# Screening of crystals of space group P3m1 for a given effective hole mass

We looked for an effective hole mass of 1.311 mₑ, within 0.050 mₑ, among 9 crystals of space group P3m1. One candidate at a time was calculated with PBE in VASP.

Previous calculations give the band gap of all candidates. They are summarised in the table that follows.

| candidate | band gap (eV) |
|---|---|
| Al2In4As3P3 | 0.41 |
| K2NaNb3S9 | 0.51 |
| BaSr2Ti3O9 | 2.26 |
| MgZn5Sn2Te8 | 0.65 |
| AlGa2As2P | 0.77 |
| Mg2Zn3Hg3S8 | 0.43 |
| YAl2Ga3N6 | 1.95 |
| ZnCd3Te4 | 0.58 |
| SrLiLaZr3O9 | 3.35 |

In earlier results for crystals of space group P3m1, crystals whose band gap is larger mostly have a larger effective hole mass. We rely on this trend when selecting candidates.

For the first candidate, AlGa2As2P, the effective hole mass came out as 0.146 mₑ. To raise the result, the next candidate needed a larger band gap. SrLiLaZr3O9, with 3.35 eV, gave 1.614 mₑ. To lower the result, the next candidate needed a smaller band gap. BaSr2Ti3O9, with 2.26 eV, gave 1.340 mₑ. It is therefore the crystal that was looked for. The search required three runs.